**Picking a crystal from crystals of space group I-42d to match a set volume per atom**

Problem: which of 12 crystals of space group I-42d has a volume per atom of 11.248 Å³, within 0.500 Å³? I calculate the volume per atom with SevenNet-0+D3(BJ) in SevenNet, one candidate at a time.

The table lists the mean atomic mass, which I already have for all candidates.

```
candidate  mean atomic mass (u)
MgSnP2                     51.2
MgGeAs2                    61.7
ZnSnP2                     61.5
Zn2SnO4                    44.8
CdGeAs2                    83.7
GaCuTe2                    97.1
Zn2SiO4                    31.8
InAlN2                     42.5
CuBS2                      34.6
AgGaS2                     60.4
MgSiN2                     20.1
AuBS2                      68.0
```

Among crystals of space group I-42d, a higher mean atomic mass has mostly gone with a larger volume per atom in earlier results, and this guides my choice. I begin with MgSiN2 and get a volume per atom of 10.541 Å³. The result is below the target. Next I try CuBS2, whose mean atomic mass is higher (34.6 u), and obtain 13.740 Å³. A straight line through the last two results puts the target at a mean atomic mass of about 23.3 u. Of the crystals left, Zn2SiO4 comes nearest (31.8 u), and it gives 11.586 Å³. The result is within the tolerance, so this is the crystal I wanted.